Goal: one of 14 crystals that contain nitrogen with a band gap of 1.743 eV, within 0.200 eV. Candidates are calculated singly with HSE06+D3(BJ) in VASP. The geometries come from a prior relaxation carried out with PBE.

Below, each candidate is listed with its mean atomic mass, which I already have.

```
candidate         mean atomic mass (u)
Al2Ga2P3N (Pm)                    37.5
In6As3P2N (P31m)                  82.5
SiGeN2O (Cm)                      28.9
MgSnN2 (P-6m2)                    42.8
ZnSiN2 (Pna2_1)                   30.4
Zn2PbN2 (P-3m1)                   73.2
Al6As3P2N (P31m)                  38.6
HgSiPN (P3m1)                     68.4
GaN (WC type)                     41.9
MgZnSi2N4 (Pc)                    25.2
AlB3N4 (R3m)                      14.4
ZnGeN2 (R3m)                      41.5
MgZn2N2 (P-3m1)                   36.6
GaIn5As2N4 (Cm)                   70.8
```

The choice follows what earlier results show for crystals that contain nitrogen, namely that the band gap tends to fall as the mean atomic mass rises.

For Zn2PbN2, the first candidate, the band gap comes out as 0.186 eV. The result is below the target. Next is HgSiPN, with a lower mean atomic mass of 68.4 u, which gives 0.889 eV. Too low, so I move to a lower mean atomic mass and pick MgSnN2 (42.8 u). The result is 0.000 eV. With MgSnN2 the result went the wrong way, which shows that the mean atomic mass is not the only factor. I carry on. To raise the result, SiGeN2O, with a lower mean atomic mass of 28.9 u, is calculated next: 5.010 eV. Linear estimate from the last two runs: a mean atomic mass of about 38.0 u. Of those left, Al2Ga2P3N (37.5 u) is nearest and gives 1.843 eV. This crystal meets the target, and I end the search.